## The biaxial strain in the (0001) plane that brings TiTaNb2Co8 (R3m) to the wanted strain normal to the plane

At what biaxial strain in the (0001) plane does TiTaNb2Co8 (R3m) reach a strain normal to the plane of 3.2 %, to within 0.3 %? I run MACE-MPA-0 calculations in MACE to answer that. Keep in mind that the setup allows -3, -1.5, +1.5 and +3 % and nothing else.

The first result, at +1.5 %, is −1.4 %. At this point the result is too low, and a crystal that is stretched in a plane usually gets thinner across it. That points to −1.5 %, and the run there gives 1.6 %.

A straight line through the last two runs reaches the target at about −3.1 %. The nearest setting available is −3 %, and it gives 3.2 %. It falls within the tolerance, which ends the search after three runs.

You can find every run from above in this table, kept in the order in which I made them.

\begin{tabular}{lr}
\hline
strain (\%) & normal strain (\%) \\
\hline
1.5 & -1.4 \\
-1.5 & 1.6 \\
-3 & 3.2 \\
\hline
\end{tabular}